At which pressure does the minimum direct gap of Bi2Sb2Se3S3 (R3m) reach 0.32 eV, within 0.01 eV? We answer this with calculations using PBE+D3(BJ) in VASP 6.6.1. Runs are available at 0, 1, 2 and 3 GPa and at no other settings.

To begin, we try 2 GPa. The result is 0.19 eV. The value is below the target, but a single run does not show the direction. A second run at 3 GPa gives 0.16 eV. We moved away from the target, so the next run is on the other side, at 1 GPa. The result is 0.24 eV. Since the last step helped but fell short, the next run is at 0 GPa, further along. It gives 0.32 eV. We are now close enough to the target of 0.32 eV, and the search is complete after four runs.